### Finding the share of Ga replaced by Al that gives GaCuS2 (R-3m) a chosen lattice parameter a

Calculations with LDA+U in VASP are used to find the share of Ga replaced by Al at which the lattice parameter a of GaCuS2 (R-3m) comes to 3.5275 Å, within 0.0030 Å. Only the settings 0, 33.3, 66.7 and 100 % are available for runs.

Starting at 66.7 %, the calculation gives 3.5121 Å.
This is too low. With only one run, the direction is not yet known, so a second run is made at 0 %. It gives 3.5443 Å.
A linear estimate from the last two results places the target near 35 %, so the next run is at 33.3 %, the closest setting. It gives 3.5286 Å.
This is close enough to the target to fall within the tolerance, and the search finishes with three runs.